Here the question is which of 14 crystals of space group Amm2 gives a maximum zone-centre phonon frequency without LO shift of 811.9 cm⁻¹. A deviation of 20.0 cm⁻¹ is allowed. The maximum zone-centre phonon frequency without LO shift is calculated candidate by candidate, using MACE-MPA-0 in MACE. Earlier calculations give the volume per atom of each candidate. The table lists them.

| candidate | volume per atom (Å³) |
|---|---|
| BaTiSe3 | 26.6 |
| Y2Mn2AlSb | 21.5 |
| Mg2Pb4TeSe4S | 28.2 |
| YbZrSi2 | 19.6 |
| Ba2TaBiO6 | 17.3 |
| WMo4C5 | 10.3 |
| BaSrRu2O6 | 13.2 |
| Hf2Ta3N5 | 11.2 |
| MgCuSn2H6 | 14.1 |
| Li2TaNbO6 | 14.7 |
| ScNb2VB4 | 11.1 |
| GeSiO3 | 12.6 |
| Al5Ru | 15.1 |
| ScGaB2N4 | 9.1 |

Among crystals of space group Amm2, a larger volume per atom mostly goes with a lower maximum zone-centre phonon frequency without LO shift. Earlier results show this. We use it to pick the next candidate.

First comes YbZrSi2. Its result is 353.0 cm⁻¹. The value falls short. So the search moves to a smaller volume per atom. Next is Ba2TaBiO6, with 17.3 Å³. It yields 748.0 cm⁻¹. A straight line through the last two results puts the target at a volume per atom of about 16.9 Å³. Among the crystals left, Al5Ru comes nearest, at 15.1 Å³. It gives 328.5 cm⁻¹. The result for Al5Ru moved away from the target. This goes against the rule of thumb. So the volume per atom is not all that counts. The search goes on. As the result was below the target, the next candidate needed a smaller volume per atom. Hf2Ta3N5, with 11.2 Å³, gave 481.9 cm⁻¹. This lies below the target. A smaller volume per atom should help. ScGaB2N4 is taken next, with a volume per atom of 9.1 Å³. The result is 823.9 cm⁻¹. That is close enough to 811.9 cm⁻¹. So this crystal is the answer. It took five runs.